# Adjustment of share of P replaced by As to a target longitudinal speed of sound in MgSiP2 (I-42d)

Calculations with PBEsol, carried out in the unnamed code, are used to find the share of P replaced by As at which MgSiP2 (I-42d) has a longitudinal speed of sound of 5.54 km/s, to within 0.10 km/s. At settings other than 0, 25, 50, 75 and 100 %, no runs could be done.

At 50 %, the first calculation yields 5.99 km/s.

Being too high, the result calls for a change of setting whose direction is not yet known. The run at 0 % gives 7.16 km/s.

Drawing a straight line through the two most recent results gives an estimate of about 69 %. At the nearest available setting, 75 %, the value is 5.57 km/s.

The result therefore agrees with the target of 5.54 km/s within the tolerance, and no further run is needed.

Each of the runs discussed above appears in the table below, in order of execution.

| share replaced (%) | longitudinal speed of sound (km/s) |
|---|---|
| 50 | 5.99 |
| 0 | 7.16 |
| 75 | 5.57 |